## Choice of biaxial strain in the (10-10) plane for a required volume per atom in Al3Ga2InN6 (P3m1)

We need the biaxial strain in the (10-10) plane that brings the volume per atom of Al3Ga2InN6 (P3m1) to 11.601 Å³, within 0.020 Å³. Runs are made with PBE in the unnamed plane-wave code. We can run at -2.4, -1.6, -0.8 and 0 % and at no other setting.

First run, at 0 %: 11.863 Å³.

Current result: too high. From physics, stretching a crystal usually gives it more volume. So the search moves to −1.6 %. Result: 11.607 Å³. That meets the target of 11.601 Å³ within the tolerance. No further runs are needed.